Out of 8 crystals of space group Pm that contain oxygen, we want the one with a band gap of 0.810 eV, within 0.030 eV. Calculations use LDA in CP2K 2026.2 and treat one candidate at a time. Keep in mind that the geometries come from a PBE relaxation carried out beforehand.

For each candidate we already have the mean atomic mass, which is shown here.

| candidate | mean atomic mass (u) |
|---|---|
| ZnCdSn2O4 | 60 |
| MgZn2CdO4 | 41 |
| Mg3CdGe4O8 | 38 |
| Mg2AlGaIn2O8 | 36 |
| ZnCdGe2O4 | 48 |
| Ca2ZnCdO4 | 40 |
| Mg3Zn4CdO8 | 36 |
| Mg2ZnCdO4 | 36 |

Among crystals of space group Pm that contain oxygen, a higher mean atomic mass has so far mostly gone with a smaller band gap. This guides the choice of the next candidate.

The first candidate is Mg2AlGaIn2O8, and its band gap comes out as 1.964 eV.

The value exceeds the target, so ZnCdGe2O4, with a higher mean atomic mass of 48 u, comes next and gives 0.798 eV.

This is the crystal that meets the target of 0.810 eV, so the search is complete.